Using PBE in VASP, we look for the pressure that brings the mean nearest-neighbour distance of Fe4Co3 (R3) to 2.4854 Å, within 0.0020 Å. What we have to work with is a fixed set of settings, namely 0, 2.5, 5 and 10 GPa.

Beginning at 0 GPa, the result is 2.4891 Å. What we have so far is too high. Physics helps here: pressure usually brings the atoms closer together. Following that, the next setting is 2.5 GPa, and it gives 2.4809 Å. What we end up with is a target, 2.4854 Å, caught between 0 GPa and 2.5 GPa, two adjacent settings whose results both miss it by more than the tolerance. Of the two, 0 GPa comes closer, giving 2.4891 Å, and a linear estimate between them places the target at about 1.1 GPa.